The aim is to find, among 11 crystals of four elements, one with an effective hole mass of 2.58 mₑ within 0.07 mₑ. Candidates are calculated one after the other with WC in SIESTA 5.4.2. Earlier calculations give the band gap for every candidate, as shown in the following table.

```
candidate    structure  band gap (eV)
CsPbBr2Cl       P4/mmm           1.53
HfTi2SnO8         Imm2           1.64
GaIn2BiO6           R3           1.55
Zn3GaInO6          R3m           1.10
ZrTi2SnO8          I-4           2.12
Zn4Hg4Se3S5         Cm           0.62
GaInBi2O6        P-6m2           1.30
KLiCu2Te2        P-3m1           1.02
Ti2SiGeO8         Immm           1.06
ScAlGa2O6         C2/m           1.66
Ca6SbAsN2        Fm-3m           0.51
```

Earlier results for crystals of four elements show that those with a larger band gap mostly have a larger effective hole mass. This trend guides the choice of candidates.

For the first candidate, GaInBi2O6, the effective hole mass comes out as 1.34 mₑ. The value is too low, so we turn to ZrTi2SnO8, whose band gap is larger at 2.12 eV. Its result is 2.54 mₑ. This crystal satisfies the tolerance and is the one looked for, and the search concludes after two runs.